We search among 11 films with (010) faces for one whose net spin moment per atom equals 0.997 μB to within 0.070 μB. Each candidate is calculated in turn, using PBE in VASP 6.6.1. Earlier calculations give the density of states near the Fermi level of each candidate, and these values are listed in the table below.

| candidate | crystal structure | film | DOS within 0.2 eV of the Fermi level (states/eV per atom) |
|---|---|---|---|
| TiCrO4(010) | Cmmm | 13.0 Å | 0.32 |
| Fe3Sb4P2(010) | – | 10 Å, P at the surface | 0.65 |
| Cr2AsP(010) | – | 7 Å, P at the surface | 0.73 |
| MnFe2Co(010) | Imm2 | 6.0 Å | 1.28 |
| VBiN2F2(010) | Cmmm | 15.1 Å | 0.57 |
| ZrHfTi2Si4(010) | – | 10 Å, Zr at the surface | 0.64 |
| MnNiP(010) | Pnma | 6.9 Å | 0.80 |
| Fe3Ni2(010) | Fmmm | 5.7 Å | 1.16 |
| TiRuO4(010) | Cmmm | 13.3 Å | 0.51 |
| Fe3CoNiPt(010) | Amm2 | 7.4 Å | 1.08 |
| MnCoP(010) | Pnma | 5.2 Å | 0.66 |

In earlier results for films with (010) faces, a higher density of states near the Fermi level has mostly been accompanied by a larger net spin moment per atom. We use this trend to decide which of the candidates to examine.

Taking Fe3CoNiPt(010) first, we obtain 1.872 μB.

Because the last value is too high, the next candidate should have a lower density of states near the Fermi level. MnNiP(010), at 0.80 states/eV per atom, is chosen and yields 1.037 μB.

With that, the search is over, since this crystal matches the target within the tolerance after two runs.